For ScGaO3 (R32), the pressure is varied until the band gap equals 4.2 eV within 0.1 eV. Each run is a PBE calculation in VASP 6.6.1. Calculations can be carried out for 0, 4, 8 and 16 GPa only, and at no other setting.

A first calculation at 8 GPa returns 3.9 eV.

This is below the target. One run does not show which direction to go, so a second run is made at 0 GPa. It gives 3.6 eV.

The last two runs, joined by a straight line, give an estimate of about 16.0 GPa. The next run is at 16 GPa, the nearest setting available, and gives 4.2 eV.

This is within tolerance of the target, and the search ends.